### Searching over the strain along [001] under uniaxial stress for a wanted volume per atom of Ga3As2P (Imm2)

We look for the strain along [001] under uniaxial stress at which Ga3As2P (Imm2) has a volume per atom of 23.31 Å³. A result within 0.01 Å³ of this counts as a match. All runs use GFN1-xTB in tblite. Before we look for an answer, keep in mind that calculations can only be run at a fixed set of settings, namely -2.25, -1.5, -0.75 and 0 %.

Our first calculation is at 0 %, and the result is 23.45 Å³. At this point the result is too high. Here a basic fact helps us: stretching a crystal usually gives it more volume. Following it, we choose -0.75 % for the next run and obtain 23.39 Å³. A straight line through the last two runs reaches the target at about -1.75 %. The nearest setting available is -1.5 %, and it gives 23.33 Å³. We moved in the right direction, but not far enough. So we go on to -2.25 % and get 23.27 Å³. The search ends without a matching setting. The target of 23.31 Å³ lies between the results for -2.25 % and -1.5 %, which are neighbouring settings, but neither result is within the tolerance. The closer of the two is -1.5 %, with 23.33 Å³. A straight line between the two results would reach the target at about -1.75 %.